Exercise: at which biaxial strain in the (0001) plane does the density of AlInO3 (R3) reach 5.80 g/cm³, within 0.01 g/cm³? Calculations with PBEsol in VASP answer this. We may compute the crystal at 0, +0.75, +1.5 and +2.25 % and at no other setting.

At +1.5 %, the first run gives 5.68 g/cm³. The value is too low. We know that stretching a crystal usually lowers its density, so +0.75 % is the setting to try, and it yields 5.74 g/cm³.

The last two runs, joined by a straight line, meet the target at about 0.00 %. At 0 %, the nearest setting, the result is 5.80 g/cm³. The result meets the target 5.80 g/cm³ within the tolerance, so no further run is needed.